Which of these 13 crystals that contain arsenic has an effective hole mass of 0.094 mₑ, within 0.010 mₑ? We calculate the effective hole mass one candidate at a time with PBE in VASP. Here is the band gap of each candidate, as found in earlier calculations.

| candidate | structure | band gap (eV) |
|---|---|---|
| Al12SbAs9P2 | Pm | 1.28 |
| Ga3As2P | Cm | 0.57 |
| Al3Ga3AsP5 | P1 | 1.53 |
| AlIn2As2P | Cm | 0.46 |
| BiAsO4 | I4_1/a | 2.74 |
| Al4As3F3 | Cm | 1.90 |
| Al5In2As6P | Cm | 1.01 |
| Al2GaBAs4 | Pm | 0.42 |
| Ba2TaAsO6 | Fm-3m | 2.37 |
| Ga6AsP5 | R3 | 1.15 |
| Al2Ga4As3P3 | P-4m2 | 1.18 |
| Ga4As3P | R3m | 0.41 |
| Al4SbAs3 | Cm | 0.96 |

For crystals that contain arsenic, earlier results point to a pattern: when the band gap is larger, the effective hole mass is mostly larger as well. We choose candidates with that in mind. The first calculation, for Al5In2As6P, gives an effective hole mass of 0.196 mₑ. That is too high, so the next pick has a smaller band gap: Ga3As2P, at 0.57 eV. It gives 0.107 mₑ. A straight line through the last two results puts the target at a band gap of about 0.51 eV. The nearest remaining candidate is AlIn2As2P, at 0.46 eV, and it gives 0.094 mₑ. So this crystal is the one we were looking for.